**Selecting from films with (11-20) faces by surface energy**

Goal: a surface energy of 2.2 J/m² (tolerance 0.1 J/m²) among 12 films with (11-20) faces. Method: PET-OMat-S in UPET 0.3.1, one candidate per run.

The mean nearest-neighbour distance of each candidate is known from earlier calculations and is listed below.

\begin{tabular}{lrrr}
\hline
candidate & crystal structure & film & mean nearest-neighbour distance (Å) \\
\hline
WSiC2(11-20) & R3m & 6.2 Å & 1.8838 \\
WN(11-20) & WC type & 5.7 Å & 2.1139 \\
NaBeAs(11-20) & P6\_3/mmc & 3.8 Å & 2.3219 \\
ZrWC2(11-20) & P-6m2 & 6.2 Å & 2.0919 \\
TaN(11-20) & WC type & 10.2 Å & 2.1670 \\
KScTeS(11-20) & R3m & 8.1 Å & 2.7251 \\
ZnBe3Se2S2(11-20) & R3m & 3.6 Å & 2.0972 \\
MoSi3C4(11-20) & P3m1 & 7.7 Å & 1.8527 \\
Zn2SeS(11-20) & R3m & 7.8 Å & 2.3379 \\
Al2InN3(11-20) & P3m1 & 6.5 Å & 1.8823 \\
Mg2AsI(11-20) & P3m1 & 4.1 Å & 2.7487 \\
Y2CoAgBi2(11-20) & R3m & 4.6 Å & 2.6609 \\
\hline
\end{tabular}

To choose among the candidates, I rely on earlier results for films with (11-20) faces, which show that those with a larger mean nearest-neighbour distance mostly have a lower surface energy.

1. Starting candidate: NaBeAs(11-20), result 0.7 J/m².
2. The result is below the target. Next came MoSi3C4(11-20), with a smaller mean nearest-neighbour distance of 1.8527 Å, which gave 2.2 J/m².

This crystal is the one I was looking for.